Screening crystals that contain boron by density

We calculate the density of 13 crystals that contain boron one by one with PBE in the unnamed code until one reaches 3.0 g/cm³ within 0.4 g/cm³. For all candidates, the mean atomic mass is known in advance, as the following table shows.

| candidate | mean atomic mass (u) |
|---|---|
| InB3 (R-3m) | 37 |
| PtBH4 (F-43m) | 35 |
| Ti4B (Im-3m) | 40 |
| B3As5 (P-6m2) | 51 |
| Al4B3P (Pm-3m) | 21 |
| InB3 (P6_3/mmc) | 37 |
| Ti3B4 (P6/mmm) | 27 |
| SrB (I4_1/amd) | 49 |
| Al3BN2 (P3m1) | 20 |
| ScPt3B (Pm-3m) | 128 |
| Al3BP4 (Pmn2_1) | 27 |
| B2SbN (P6/mmm) | 39 |
| W2B5 (R-3m) | 60 |

The choice follows a trend from earlier results for crystals that contain boron: where the mean atomic mass is higher, the density is mostly higher as well.

The search starts at W2B5, whose density is 11.8 g/cm³. To bring the result down, we take a crystal with a lower mean atomic mass, namely Al3BN2 at 20 u. Its result is 2.8 g/cm³. This crystal is the one the search looks for, so it ends here.